Among 10 crystals that contain zinc, a crystal is sought whose band gap is 0.6 eV, within 0.1 eV. Each candidate is calculated in turn with PBEsol, using VASP 6.6.1.

The formation energy of every candidate is known from previous calculations and is tabulated as follows.

```
candidate     structure  formation energy (eV/atom)
ZnGa2Te2Se2          C2                     -0.4554
Zn2CdGeO4            Pm                     -1.2460
Zn2SiSnO6        P2_1/c                     -1.8752
SrZnTeSe            R3m                     -0.9711
ZnCd2SeS2         I-4m2                     -0.6363
NbZnNi2          P4/mmm                     -0.2466
ZnAg2SnS4         I-42m                     -0.3791
ZnSiO3              R3c                     -2.1807
DyZnPO             R-3m                     -1.8727
Zn2Be3Cd2Se7        R3m                     -0.6086
```

The choice is guided by earlier results for crystals that contain zinc: in these, a higher formation energy mostly accompanies a smaller band gap. The first candidate is NbZnNi2, whose band gap comes out as 0.0 eV. The value lies below the target. The next candidate has a lower formation energy: ZnCd2SeS2, at -0.6363 eV/atom, which gives 0.9 eV. By a linear estimate from the last two results, the target corresponds to a formation energy of about -0.5064 eV/atom. The nearest remaining candidate is ZnGa2Te2Se2, at -0.4554 eV/atom. It gives 0.8 eV. The result exceeds the target, so the search turns to a higher formation energy. With ZnAg2SnS4, whose formation energy is -0.3791 eV/atom, the value is 0.1 eV. Status: no match. Wanted formation energy: between -0.4554 eV/atom and -0.3791 eV/atom, as inferred from the results so far and the search rule. Untried candidates in that range: none. Closest result: ZnGa2Te2Se2, 0.8 eV.